# Ni2PdIrSi2Ge2 (Pm): adjusting biaxial strain in the (001) plane to reach a prescribed density

Calculations with PBEsol, performed in the unnamed plane-wave code, are used to determine the biaxial strain in the (001) plane at which the density of Ni2PdIrSi2Ge2 (Pm) equals 9.23 g/cm³ to within 0.01 g/cm³. Within this study, a crystal can be evaluated at -1.5, -0.75, 0, +0.75 and +1.5 % only.

A first calculation is made at 0 % and returns 9.29 g/cm³. So far the value is too high. It is known that stretching a crystal usually lowers its density. The search therefore moves to +1.5 %, and the result is 9.16 g/cm³. Drawing a straight line through the two most recent points, one expects the target at roughly +0.69 %. The run at +0.75 %, the nearest available setting, gives 9.23 g/cm³. This value satisfies the tolerance, and the search therefore ends.